The question here: at what biaxial strain in the (0001) plane does the effective hole mass of S (P3_221) reach 1.419 mₑ, within 0.005 mₑ? We answer it with r2SCAN+D3(BJ) calculations in GPAW 26.7.0. Calculations can be done at -0.75, 0, +0.75 and +1.5 % and at no other settings.

A first run at +0.75 % comes out at 1.476 mₑ. Too high so far. A second run at 0 %, to learn the direction, gives 1.420 mₑ. That is within the tolerance, so the search ends here after two runs.